### Selecting among crystals that contain sodium by density

The question here is which of 9 crystals that contain sodium has a density of 2.157 g/cm³, within 0.100 g/cm³, with the density calculated for one candidate at a time at the PBE level in GPAW. The table below gives the mean atomic mass of each candidate, which is known beforehand.

```
candidate	mean atomic mass (u)
Na2Re2AsP (P4mm)	87
Na2LiGa3Se3S3 (P31c)	50
NaAgH2S2 (Pccm)	33
Na6BiSbO8 (P2)	37
K2NaScF6 (P4/mmm)	26
NaHO (Pbcm)	13
Na4NCl (P-6m2)	24
NaGe2BiP4 (I-4)	63
NaCuI2 (P4/mmm)	85
```

Since earlier results for crystals that contain sodium show that those with a higher mean atomic mass mostly have a higher density, the mean atomic mass of each candidate offered a guide to where its density would lie.

1. Na2Re2AsP is taken as the first candidate and yields 7.687 g/cm³.
2. As the result exceeds the target, the search turns to a crystal with a lower mean atomic mass, namely NaHO (13 u), and obtains 2.195 g/cm³.

This crystal is therefore the one that was sought, and the search ended there.